We ask which of 13 crystals of three elements has an effective hole mass of 1.87 mₑ, within 0.06 mₑ. The effective hole mass is calculated with PBE in Quantum ESPRESSO 7.5, one candidate at a time. Each candidate's minimum direct gap is known from earlier calculations. These values are shown below.

```
candidate              minimum direct gap (eV)
ZrHf3O8 (Immm)                           3.778
ZrSi2C3 (P6_3mc)                         0.670
TiNiSi (half-Heusler)                    1.308
Na3PSe4 (P-42_1c)                        1.116
Lu2Ge2O5 (P-3m1)                         1.059
ScGa3O6 (P-3m1)                          2.191
GaIn2P3 (Cc)                             0.779
TiSiO4 (Pmn2_1)                          1.676
ScInN2 (P-4m2)                           1.848
ZnBe3O4 (Amm2)                           3.594
LuYO3 (R-3c)                             3.703
CaSeO3 (Pnma)                            4.364
AlGa4P5 (R3m)                            1.641
```

The choice of candidates is guided by earlier results for crystals of three elements, in which a larger minimum direct gap usually came with a larger effective hole mass.

A first calculation on TiSiO4 yields 1.77 mₑ. That falls short of the target, which points to a larger minimum direct gap. The next candidate is ScInN2 (1.848 eV), and it yields 1.16 mₑ. Contrary to the expected tendency, ScInN2 lies further from the target. The minimum direct gap alone does not decide the outcome, and we continue. As the value is too low, the next candidate should have a larger minimum direct gap. For ZnBe3O4, with 3.594 eV, the calculation gives 1.35 mₑ. This is too low, so a crystal with a larger minimum direct gap is chosen next: CaSeO3, with a minimum direct gap of 4.364 eV. It gives 1.84 mₑ. With CaSeO3 at 1.84 mₑ, the target is met.